**Screening crystals of space group I4/mmm for a specified band gap**

Candidates: 13 crystals of space group I4/mmm. Target: a band gap of 1.78 eV, within 0.10 eV. Method HSE06, code VASP 6.6.1, one candidate per run. The crystal structures had been relaxed beforehand with PBEsol. Each candidate's mean atomic mass is available in advance, as listed here.

| candidate | mean atomic mass (u) |
|---|---|
| Pb3TeSe2 | 151.19 |
| Y2SeO2 | 57.76 |
| Mg2CdO3 | 34.84 |
| InAu2 | 169.59 |
| Sr2ZnN2 | 53.73 |
| Sr4As2O | 73.76 |
| Ba2SrCaTi4O12 | 39.29 |
| Ba2ZnN2 | 73.61 |
| Cd3Br4F2 | 77.20 |
| Cs2MnF4 | 56.68 |
| Nd2PdO4 | 65.56 |
| HgO | 108.29 |
| Cs2AlInBr4Cl2 | 79.81 |

The choice follows a trend seen in earlier results for crystals of space group I4/mmm: where the mean atomic mass is higher, the band gap is mostly smaller.

Starting with Ba2SrCaTi4O12 gives a band gap of 3.20 eV.

Since the value is above the target, a candidate with a higher mean atomic mass follows: Sr4As2O, at 73.76 u. Result: 1.83 eV.

This is the crystal sought, and the search ends.